Tuning the volume per atom of Al2AsP (R3m) by biaxial strain in the (0001) plane

At what biaxial strain in the (0001) plane does the volume per atom of Al2AsP (R3m) equal 22.07 Å³ to within 0.07 Å³? This is determined by LDA calculations in CP2K 2026.2. The set of permitted settings is restricted to 0, +1.5, +3 and +4.5 %.

A first calculation at 0 % returns 21.14 Å³.

Present result: too low. Relevant relation: stretching a crystal usually gives it more volume. Next setting: +1.5 %. Result at +1.5 %: 21.61 Å³.

A straight line through the two most recent runs puts the target at roughly +3.0 %. The next run uses +3 %, the closest possible setting, and yields 22.09 Å³.

With this result the target of 22.07 Å³ is reached within the tolerance, and the search stops.